The question here is at which biaxial strain in the plane normal to [001] the shortest interatomic distance of BeTe (zinc blende) reaches 2.434 Å, within 0.001 Å. Calculations with r2SCAN in the unnamed plane-wave code are used to answer it. Within this work, runs are possible at -3, -2.5, -2, -1.5, -1, -0.5 and 0 % and at no other settings.

With 0 % as the first setting, the result is 2.449 Å. It is known that stretching a crystal usually moves its atoms apart. With the present value too high, the next run therefore uses −1.5 %, which yields 2.434 Å. This is within the tolerance, so the search ends here.